# Finding a crystal with a given band gap among crystals of space group C2/m

We now ask which of 10 crystals of space group C2/m has a band gap of 3.35 eV, within 0.10 eV, calculating the band gap for one candidate at a time with LDA in VASP. From earlier calculations we already know the formation energy of each candidate, as listed in the following table.

```
candidate	formation energy (eV/atom)
SrHfH6	-0.517
CoNi2Pd3	0.100
LiTaO3	-2.983
Sc3GaIn2N6	-1.145
Mn2Fe3	-0.076
Sc2Ti2O7	-3.661
TiIr3O8	-1.723
Sc4GaN5	-1.890
Sc2AlN3	-2.001
ZrSiGe2S8	-0.586
```

Among crystals of space group C2/m, a higher formation energy has mostly gone together with a smaller band gap in earlier results. We use this trend to decide which candidate to try next.

Our first choice is Mn2Fe3, for which we obtain 0.00 eV. Since the value is too low, the search turns to a lower formation energy, choosing LiTaO3 (-2.983 eV/atom). It gives 3.98 eV. This is too high, so a crystal with a higher formation energy is chosen next: Sc2AlN3, with a formation energy of -2.001 eV/atom. It gives 0.15 eV. So the search comes to an end without finding the crystal. If the guiding rule holds, its formation energy ought to lie between -2.983 eV/atom and -2.001 eV/atom, and the results gathered so far agree with that, but no candidate we have not yet tried has a formation energy in this range. The closest value we obtained was 3.98 eV, for LiTaO3.